For Zn2Cu4SiGeS8 (C2), we look for the strain along [010] under uniaxial stress that brings the volume per atom to 18.31 Å³, to within 0.01 Å³, using r2SCAN calculations in VASP. For this, the options are 0, +1, +2 and +3 %, with nothing outside that list.

Run one is at +3 % and comes out at 18.35 Å³. The current value is too high. It is known that stretching a crystal usually gives it more volume, so +2 % is the sensible next setting. It gives 18.30 Å³. Close enough to 18.31 Å³, so no further runs are needed.